Here is how I found the biaxial strain in the (001) plane at which FeCoNiCu (Pmm2) has a mean nearest-neighbour distance of 2.4771 Å, to within 0.0020 Å. All runs were done with PBEsol in VASP. Bear in mind that the calculations can be set up at -1.5, 0, +1.5 and +3 % and at no other settings.

To begin with I tried 0 %, which gave 2.4469 Å. The value so far was too low, and since stretching a crystal usually moves its atoms apart, the next setting had to lie on the side that corrects this. I chose +3 %, which gave 2.4805 Å. The results at 0 % and +3 % lie on either side of the target, so I ran +1.5 %, which sits between them. It came out at 2.4763 Å. Since this lies within the tolerance, the search was complete after three runs.